At which strain along [001] under uniaxial stress does the minimum direct gap of ZrSi3O8 (Fmm2) come to 4.894 eV, within 0.005 eV? We find out with PBE in VASP. Only a fixed set of settings is available: -3, -2, -1 and 0 %.

Run one uses 0 % and yields 4.853 eV. With the first run placed at the extreme end of the range and its result too low, the search could only move in one direction. -2 % was therefore tried next, giving 4.932 eV. The last two runs give a linear estimate of about -1.0 %. We choose -1 %, the closest setting, and find 4.896 eV. This lies within the tolerance of the target, so the search ends.

Each run from the steps above has one row in the table. The rows follow the order of the runs.

| strain (%) | minimum direct gap (eV) |
|---|---|
| 0 | 4.853 |
| -2 | 4.932 |
| -1 | 4.896 |